Searching crystals that contain indium for a target formation energy

Which of 11 crystals that contain indium has a formation energy of 0.25 eV/atom, within 0.03 eV/atom? We answer this by calculating one candidate at a time with PBE in CP2K.

We already know the mean atomic mass of all candidates, as listed here.

| candidate | mean atomic mass (u) |
|---|---|
| GaIn2Sb2N (P3m1) | 92.81 |
| In3Pt3BC (Amm2) | 119.07 |
| LuIn2N3 (Immm) | 74.44 |
| LiInTe2 (R3m) | 94.24 |
| AlGa2InS6 (Cm) | 47.36 |
| AlIn3SbAs3 (Pmm2) | 89.75 |
| InB4Sb5 (R3m) | 76.69 |
| In2PCl (R-3m) | 74.02 |
| GaIn5Sb2As4 (Pm) | 98.92 |
| TiGaInAs3 (P3m1) | 76.20 |
| Al3In2Sb5 (R3m) | 91.94 |

The choice is guided by earlier results for crystals that contain indium. In those, crystals with a higher mean atomic mass mostly show a higher formation energy.

The first candidate is TiGaInAs3. Its formation energy comes out as -0.22 eV/atom.

That is too low, so a crystal with a higher mean atomic mass is next: GaIn5Sb2As4, with a mean atomic mass of 98.92 u. It gives -0.19 eV/atom.

Since we are below the target, we move to a higher mean atomic mass. In3Pt3BC, at 119.07 u, gives 0.27 eV/atom.

The search is complete: this is the crystal we were after, found after three runs.